Searching crystals that contain silver for a wanted maximum zone-centre phonon frequency without LO shift

We have 9 crystals that contain silver. We want one with a maximum zone-centre phonon frequency without LO shift of 150.5 cm⁻¹, give or take 10.0 cm⁻¹. Each candidate is calculated separately with LDA in Quantum ESPRESSO 7.5. We do know the mean atomic mass of every candidate. The table lists it:

| candidate | structure | mean atomic mass (u) |
|---|---|---|
| BaAgTeF | P4/nmm | 98 |
| TiInAg2 | Heusler | 95 |
| InAg | P4/mmm | 111 |
| AgBr | rock salt | 94 |
| AlCuAg | half-Heusler | 66 |
| RbAgF3 | cubic perovskite | 50 |
| CdAg | CsCl type | 110 |
| Cs2YAgF6 | Fm-3m | 58 |
| YAg2 | cubic Laves | 102 |

Earlier results for crystals that contain silver show a trend. Those with a higher mean atomic mass mostly have a lower maximum zone-centre phonon frequency without LO shift. We use this to guide the choice.

First up is RbAgF3, which gives 482.2 cm⁻¹. Above target. We go to BaAgTeF, with its higher mean atomic mass of 98 u, and get 255.6 cm⁻¹. Too high. We move to InAg, whose mean atomic mass is higher at 111 u. That gives 131.1 cm⁻¹. A linear estimate from the last two points says the mean atomic mass should be about 109 u. The closest remaining candidate is CdAg, with 110 u. Its result is 149.1 cm⁻¹. This meets 150.5 cm⁻¹ within the tolerance. So the search has found its crystal.